Searching films with (010) faces for a target density of states near the Fermi level

Which of 13 films with (010) faces has a density of states near the Fermi level of 0.21 states/eV per atom, within 0.03 states/eV per atom? This is found by calculations with r2SCAN in the unnamed plane-wave code, one candidate at a time. Earlier work provides mean nearest-neighbour distance for each candidate, as listed in the following table.

```
candidate	crystal structure	film	mean nearest-neighbour distance (Å)
TiIrO4(010)	Cmmm	9.7 Å	1.927
Pb5S2O8(010)	–	15 Å, S at the surface	2.176
Ta3WMo2(010)	Amm2	9.6 Å	2.613
NiSb2(010)	Pnnm	15.7 Å	2.511
TiTaSi4(010)	Amm2	7.1 Å	2.459
CoNiSiGe(010)	Pmn2_1	5.3 Å	2.298
Zr3RuW2Si3(010)	–	12 Å, Si at the surface	2.591
Ni3Ag2Sn2(010)	Cm	4.0 Å	2.451
Sc3Ga2In5N10(010)	–	8 Å, Ga at the surface	2.153
HfVO4(010)	Cmmm	13.2 Å	1.921
Ti3CoPd2Ge3(010)	Amm2	11.5 Å	2.494
TaNbAl6(010)	C2/m	5.7 Å	2.697
NiPtGe(010)	Pmmn	11.0 Å	2.372
```

The choice is guided by earlier results for films with (010) faces. In these, a larger mean nearest-neighbour distance mostly went with a higher density of states near the Fermi level.

The first choice is TaNbAl6(010), with a result of 0.53 states/eV per atom.

The result is too high. A smaller mean nearest-neighbour distance is therefore sought. NiPtGe(010) is chosen (2.372 Å), and it gives 0.54 states/eV per atom.

The result for NiPtGe(010) moved away from the target. This goes against the rule of thumb. So the mean nearest-neighbour distance is not all that counts. The search is continued. Since the result is too high, we pick a crystal with a smaller mean nearest-neighbour distance, namely Sc3Ga2In5N10(010) (2.153 Å), and get 0.20 states/eV per atom.

This crystal is accordingly the one looked for, and no further crystals are examined.